At what biaxial strain in the (0001) plane does the density of states near the Fermi level of TiTaNb2Co8 (R3m) reach 1.317 states/eV per atom, within 0.005 states/eV per atom? This is determined by calculations with r2SCAN in VASP 6.6.1. Runs may be made at -3, -1.5, 0, +1.5 and +3 %. No other settings are possible.

Starting at 0 %, the result is 1.348 states/eV per atom. The value is too high, but a single run does not indicate the direction. A second run at +3 % gives 1.444 states/eV per atom.

From a straight line through the last two points, about -1.0 % is expected to meet the target. The nearest setting is -1.5 %, and it gives 1.320 states/eV per atom. The target is 1.317 states/eV per atom, and this result falls within the tolerance. The search ends after three runs.